For V3BiSb (R-3m), the density depends on the biaxial strain in the (0001) plane. The search seeks a density of 8.804 g/cm³, within 0.008 g/cm³. The calculations use CP2K 2026.2 with PBEsol. Runs can be made at -0.5, 0, +0.5 and +1 % only.

The search starts at 0 %. This gives 8.857 g/cm³.

The result so far was too high. Since stretching a crystal usually lowers its density, the next run used +0.5 %. It gave 8.806 g/cm³.

The result lies within the tolerance. No further runs were needed.